This page tracks a search through 14 crystals that contain germanium for a Debye temperature of 536.45 K within 20.00 K, with each candidate calculated separately in MACE 0.3.16 at the MACE-MPA-0 level. We start from the volume per atom of each candidate, which earlier calculations provide, as shown in the following table.

| candidate | structure | volume per atom (Å³) |
|---|---|---|
| VSiGe | Fdd2 | 13.53 |
| Si3Ge3SnC | Cm | 19.70 |
| Si5Ge4C | R3m | 19.56 |
| Co2NiPdSi3Ge | Pm | 12.87 |
| Si2GeSnO8 | Cmmm | 9.54 |
| HfSi2GeO8 | P-1 | 9.44 |
| Ge3TeSeS | Cm | 25.14 |
| PtIrGe2 | Pmn2_1 | 16.30 |
| Ni5PtSi4Ge2 | Pm | 12.63 |
| MnIrGe2 | P6/mmm | 16.27 |
| NiPd3Pt2Ge3 | Pm | 15.02 |
| CoNi2AuGe4 | Pm | 14.83 |
| GeO2 | P3_121 | 14.37 |
| Fe2SiGe | P2_1 | 11.72 |

Among crystals that contain germanium, a larger volume per atom has mostly gone together with a lower Debye temperature in earlier results. We use this to choose the next candidate.

Starting with PtIrGe2, the Debye temperature is 281.13 K.

Below target. A candidate with a smaller volume per atom is taken: Si2GeSnO8, volume per atom = 9.54 Å³, giving 796.34 K.

The linear estimate from the last two results is a volume per atom of about 12.95 Å³, so we take Co2NiPdSi3Ge, whose volume per atom of 12.87 Å³ is nearest among those left. It gives 451.72 K.

Drawing a straight line through the two latest results suggests a volume per atom of roughly 12.05 Å³. The closest remaining crystal is Fe2SiGe, at 11.72 Å³, which yields 538.11 K.

Since the result agrees with the target value, 536.45 K, within the tolerance, this is the crystal we wanted.